This entry looks for a band gap of 1.62 eV, to within 0.20 eV, among 10 crystals with the zinc-blende structure, calculating one candidate at a time with r2SCAN in Quantum ESPRESSO 7.5. Structures were relaxed beforehand with PBE.

Already available for every candidate is the mean atomic mass, listed here.

```
candidate  mean atomic mass (u)
ZnS                       48.72
FeSi                      41.97
KCl                       37.27
VSi                       39.51
CuBr                      71.72
WC                        97.93
MoC                       53.98
ScN                       29.48
NaCl                      29.22
MoN                       54.98
```

Among crystals with the zinc-blende structure, a higher mean atomic mass has mostly gone with a smaller band gap in earlier results, so the choice is made with that in mind.

Starting with MoC, the result is 0.00 eV.

Below target, so the next pick is KCl, whose mean atomic mass, 37.27 u, is lower. Result: 5.25 eV.

A linear estimate from the last two results places the target near a mean atomic mass of 48.82 u. The closest remaining candidate is ZnS (48.72 u), which gives 2.52 eV.

All three runs are done, and the search stops without a crystal that meets the target of 1.62 eV. By the rule we followed and the values in hand, the mean atomic mass should lie between 48.72 u and 53.98 u. Among the candidates not yet tried, none lies there. Best so far: ZnS, with 2.52 eV.